In this example we wanted to know at which biaxial strain in the (100) plane the density of states near the Fermi level of HfSnTeSe3 (Cm) reached 0.395 states/eV per atom, within 0.007 states/eV per atom. We answered this with LDA calculations in GPAW. We did not relax the structures in this step. They had already been relaxed with PBE+D3(BJ). We restricted ourselves to 0, +1, +2 and +3 %, because no calculations could be carried out at any other setting.

We began with a run at +3 %, which gave 0.443 states/eV per atom.

We had started at one end of the range, and the result there was already too high. Because no setting lay further out on that side, the search could only continue in the other direction. The next run used +2 % and returned 0.397 states/eV per atom.

That was close enough, and the search ended here.